### Setting the density of Co8Si3Ge (Pm) by biaxial strain in the (001) plane

We looked for the biaxial strain in the (001) plane that brings the density of Co8Si3Ge (Pm) to 7.961 g/cm³ (tolerance 0.009 g/cm³), calculating with PBE in the unnamed plane-wave code. We can carry out calculations at 0, +0.5, +1 and +1.5 %, and at no other settings.

The run at 0 % comes out at 7.991 g/cm³.

The value so far is too high. Since stretching a crystal usually lowers its density, the next run uses +0.5 %, which gives 7.945 g/cm³. The search ends without a match. The results for 0 % and +0.5 %, which are neighbours, bracket 7.961 g/cm³, yet both fall outside the tolerance. +0.5 % comes closest with 7.945 g/cm³. Linear interpolation puts the target at about +0.33 %.